# Selecting from crystals of space group P-3m1 that contain sulfur by density

We look for a crystal among 12 crystals of space group P-3m1 that contain sulfur whose density is 5.82 g/cm³, to within 0.20 g/cm³. Each candidate is calculated in turn with PBEsol, using GPAW 26.7.0.

For all candidates, the mean atomic mass is known in advance. The values are as follows.

```
candidate,mean atomic mass (u)
SnPb2Te2S,137
Cd2SnS3,73
Cd2PbS3,88
Ba2TiNbS6,61
Sr2VSnS6,54
CdPb2SeS2,112
Ta3Nb3C2S4,81
Zr2HfS6,61
Cs6Cu2SO,97
LiGaS2,35
CaAg2S2,64
Mg2PbS3,59
```

Since earlier results for crystals of space group P-3m1 that contain sulfur show that a higher mean atomic mass mostly goes with a higher density, the mean atomic mass serves as a guide in this search.

We start with Mg2PbS3, which gives 4.86 g/cm³. To bring the value up, we go to a higher mean atomic mass. The candidate Cd2SnS3, at 73 u, gives 5.82 g/cm³. The search is complete after two runs, with this crystal as the result.